A search of crystals that contain vanadium for a target net spin moment per atom

The task is to find, among 11 crystals that contain vanadium, a crystal whose net spin moment per atom is 0.43 μB, allowing a deviation of 0.02 μB. We calculate the candidates one after another with PBEsol in VASP. The crystal structures used here had previously been relaxed with PBE.

Earlier calculations have already given the density of states near the Fermi level of every candidate. These values are collected in the following table.

```
candidate,structure,DOS within 0.2 eV of the Fermi level (states/eV per atom)
Sc2V2SiGe,P4mm,0.974
V3Co2NiSi3,P3m1,0.566
V3Mn3Ga2N2,P-4m2,0.854
ZrV3N4,Cmmm,0.709
Zr3VN,Cmcm,0.893
VGeO4,Cmmm,0.500
Sr2VO4,I4/mmm,0.337
Zr2VCN2,Immm,0.495
TiVO4,I-4m2,0.542
VMnP,P4/nmm,0.791
VO2,rutile,0.517
```

Earlier results for crystals that contain vanadium show that those with a higher density of states near the Fermi level mostly have a larger net spin moment per atom. We use this trend to guide our choice.

The first candidate is Sr2VO4, with a calculated net spin moment per atom of 0.12 μB. We are below the target, so we look for a higher density of states near the Fermi level. The choice falls on VMnP, with 0.791 states/eV per atom, which gives 0.34 μB. The result falls short of the target. Following the rule of thumb, we move to a higher density of states near the Fermi level and calculate Zr3VN, whose density of states near the Fermi level is 0.893 states/eV per atom. The result is 0.44 μB. This crystal meets the target within the tolerance, which concludes the search.